## Tuning the in-plane stress of MnHgTe2 (P-4m2) by biaxial strain in the (001) plane

This section records a search for the biaxial strain in the (001) plane at which the in-plane stress of MnHgTe2 (P-4m2) equals 0.3 GPa to within 0.1 GPa. All runs used MACE-MPA-0 in MACE. My runs can be set up at -1.5, -0.75, +0.75 and +1.5 % and nowhere else.

At −1.5 %, the first run gives −0.6 GPa. The current value is too low. From physics, more stretching needs more tensile stress. The next setting is therefore −0.75 %, and there the value is −0.3 GPa. The linear estimate from the last two runs is about +0.75 %. I used +0.75 %, the nearest setting available, and it gives 0.3 GPa. This is within the tolerance, so I ended the search here.

For reference, I give every run in the table below, in the order of calculation.

```
strain (%)  in-plane stress (GPa)
−1.5                         −0.6
−0.75                        −0.3
0.75                          0.3
```